Task: find the strain along [100] under uniaxial stress that brings the uniaxial stress of CaHfNi4Si4 (C2/m) to 1.509 GPa (tolerance 0.300 GPa). Method: PBEsol, program: VASP 6.6.1. Only the following settings are available for calculation: -2, -1, +1 and +2 %.

First run: −1 %, result −1.594 GPa. The current result is too low. It is known that more stretching needs more tensile stress. The search therefore moves to +2 %, which yields 3.419 GPa. From the last two runs, a straight line puts the target near +0.9 %. Taking the closest setting, +1 %, gives 1.690 GPa. This meets the target 1.509 GPa within the tolerance. The search ends, having taken three runs.